The search is for a crystal among 12 crystals that contain hafnium whose product of resistivity and mean free path is 6.6 ×10⁻¹⁶ Ω m² within 0.6 ×10⁻¹⁶ Ω m². Calculations with PBE in Quantum ESPRESSO are done for one candidate at a time. The following table lists the previously calculated Fermi velocity of each candidate.

```
candidate,structure,mean Fermi velocity (×10⁵ m/s)
ZrHfGe2,P4/mmm,4.1
HfMoSi,half-Heusler,2.4
HfN,rock salt,10.6
Hf2CN,R-3m,9.0
HfNbCN,P4/mmm,7.7
HfWCN,P3m1,3.5
HfTaC2,P4/mmm,7.9
HfAl3,I4/mmm,6.5
HfCoSi,half-Heusler,1.8
Zr3Hf,Cu3Au type,4.4
ZrHf,WC type,3.2
HfH2,I4/mmm,4.8
```

Previous results on crystals that contain hafnium were used as a guide. For these, a higher Fermi velocity has mostly been accompanied by a smaller product of resistivity and mean free path.

The search begins with Hf2CN. Its product of resistivity and mean free path comes out as 10.5 ×10⁻¹⁶ Ω m².

To bring the result down, HfN was tried, having a higher Fermi velocity of 10.6 ×10⁵ m/s. It gives 6.6 ×10⁻¹⁶ Ω m².

This crystal meets the tolerance and is the one that was looked for.